Films with (0001) faces screened for a given ionisation energy

Among 12 films with (0001) faces, we looked for a crystal with an ionisation energy of 5.062 eV, within 0.200 eV. Each candidate was calculated separately with HSE06@PBE in GPAW. Structural relaxation had been carried out earlier with PBEsol, and the relaxed structures were used as given.

For each candidate, the band gap was available from previous calculations. These values are listed here.

```
candidate,crystal structure,film,band gap (eV)
Si(0001),P6_3/mmc,"6.3 Å, H-capped",1.9
Lu2O3(0001),P-3m1,17.2 Å,5.6
LiNbO3(0001),R-3,18.9 Å,5.9
Si5Se2O8(0001),–,"9 Å, Se at the surface",3.6
MgSnO3(0001),R-3,4.7 Å,4.7
SiSn(0001),P6_3/mmc,"13.8 Å, H-capped",1.0
GeO2(0001),P3_121,7.6 Å,4.5
CaMg2Bi2(0001),P-3m1,15.2 Å,1.2
In2O3(0001),R-3c,4.9 Å,2.7
Al2O3(0001),R-3c,6.5 Å,6.8
CO2(0001),–,"8 Å, O at the surface",7.6
GaInO3(0001),R-3,9.4 Å,3.5
```

Among films with (0001) faces, earlier results indicated that the ionisation energy was mostly higher where the band gap was larger. The search was guided by this.

1. The first candidate was CaMg2Bi2(0001), whose ionisation energy came out at 4.033 eV.
2. Since the value was too low, the next candidate had a larger band gap. This was In2O3(0001), with a band gap of 2.7 eV, and it gave 6.781 eV.
3. From the last two results, a linear estimate pointed to a band gap of about 1.8 eV. Among the remaining candidates, Si(0001) was closest, with 1.9 eV, and its result was 5.103 eV.

This was the crystal in question, found after three runs.